**Finding the strain along [0001] under uniaxial stress that gives Y3Pd4 (R-3) a chosen volume per atom**

Calculations with PET-MAD-S 1.6 in UPET determine the strain along [0001] under uniaxial stress that brings the volume per atom of Y3Pd4 (R-3) to 20.85 Å³ within 0.01 Å³. The available settings are limited to 0, +1.5, +3 and +4.5 %.

First run at 0 % gives 20.69 Å³. Current value: too low. Because stretching a crystal usually gives it more volume, the search moves to +1.5 % and obtains 20.77 Å³.

A straight line through the last two runs reaches the target at about +3.0 %. The nearest available setting, +3 %, gives 20.85 Å³. That matches 20.85 Å³ within tolerance, and the search stops here, after three runs.